### Determination of the share of Sn replaced by Al at which Sn4Te3Se (C2/m) attains a target distance to the site's neighbours

For Sn4Te3Se (C2/m), the share of Sn replaced by Al giving a distance to the site's neighbours of 2.9900 Å, with a tolerance of 0.0400 Å, was searched for. The calculations were carried out at the LDA level using CP2K. Calculations can be performed only at the following settings: 0, 6.25, 12.5 and 25 %.

The first run, at 12.5 %, gave 2.8775 Å. The first value lies below the target. To establish which way to proceed, a second run was carried out at 0 %. The result was 3.0717 Å. According to a straight line through the last two runs, the target lies at about 5.3 %. The closest setting available, 6.25 %, gave 2.8786 Å. The target of 2.9900 Å is bracketed by the results for 0 % and 6.25 %, two neighbouring settings, yet it is not met within the tolerance by either. Of the two, 0 % comes closest, with 3.0717 Å. If a straight line is drawn between the results, the target is reached at about 2.6 %.

The runs are summarized below in chronological order.

| share replaced (%) | mean distance to neighbours (Å) |
|---|---|
| 12.5 | 2.8775 |
| 0 | 3.0717 |
| 6.25 | 2.8786 |